Calculations with PET-OMat-S in UPET were used to find the strain along [001] under uniaxial stress at which BaSrMgReO6 (F-43m) attains a uniaxial stress of 1.110 GPa, within 0.200 GPa. Runs are restricted to the settings -1.5, -0.75, +0.75 and +1.5 %.

A first run was made at -1.5 % and gave -2.280 GPa. The result up to this point was too low. This, together with the fact that more stretching needs more tensile stress, led to -0.75 % being calculated next, and -1.082 GPa was obtained. According to a straight line through the two latest results, the target lies at about +0.62 %. At +0.75 %, the nearest possible setting, 1.082 GPa was obtained. The target of 1.110 GPa was thus met within the tolerance, and no further runs were made.